## How share of Li replaced by Na controls the mean nearest-neighbour distance of LiCl (rock salt)

We look for the share of Li replaced by Na that gives LiCl (rock salt) a mean nearest-neighbour distance of 2.752 Å, to within 0.010 Å. Each run is a PBEsol calculation in Quantum ESPRESSO. The choice of settings is fixed. Calculations can be done at 0, 25, 50, 75 and 100 %, and at no other values.

Run one is at 25 %. It yields 2.619 Å. Below target. To learn which way to move, a second run is made at 0 %. It gives 2.532 Å. That step went the wrong way. So 50 %, on the other side, comes next. It gives 2.689 Å. The linear estimate from the last two runs is 70 %. Nearest to that is 75 %, which gives 2.751 Å. The result matches 2.752 Å within the tolerance. We stop here.